**Finding the strain along [1-100] under uniaxial stress that gives AlGa2P3 (P3m1) the wanted uniaxial stress**

Using VASP with PBEsol, we search for the strain along [1-100] under uniaxial stress at which the uniaxial stress of AlGa2P3 (P3m1) comes to 1.8 GPa within 0.3 GPa. We can run calculations at -2.4, -1.2, +1.2 and +2.4 %, and at no other settings.

We start at -1.2 %, which gives -1.6 GPa.

So far the value is too low. Since more stretching needs more tensile stress, the next run moves to the side that this points to, with +1.2 %, and gives 1.6 GPa.

That is within the tolerance, so the search stops here.